Which of 9 crystals that contain barium has a formation energy of -2.794 eV/atom, within 0.080 eV/atom? The formation energy is calculated with PBE in CP2K, one candidate at a time. Earlier calculations give the volume per atom for every candidate, as shown in the following table.

```
candidate           structure  volume per atom (Å³)
BaSrTiPbO6                 Cm                14.261
Ba2HfTiSe6              Fm-3m                27.763
Ba3Sr3Pb2SO             I-42m                36.554
BaNbO3       cubic perovskite                14.250
Ba3Zr2TaO9             P4/mmm                14.881
BaZrO3       cubic perovskite                15.341
BaTiO3                   Amm2                13.695
BaSrMnSnO6               P3m1                15.565
BaPd2P2                P4/mmm                21.318
```

Since earlier results for crystals that contain barium mostly pair a larger volume per atom with a higher formation energy, the candidates are chosen accordingly.

1. Starting with BaSrTiPbO6, the result is -2.379 eV/atom.
2. This is too high, so a crystal with a smaller volume per atom is next: BaTiO3, with a volume per atom of 13.695 Å³. It gives -3.106 eV/atom.
3. The value is too low, so we turn to BaNbO3, whose volume per atom is larger at 14.250 Å³. Its result is -2.826 eV/atom.

With a result inside the tolerance, this is the crystal sought, found after three runs.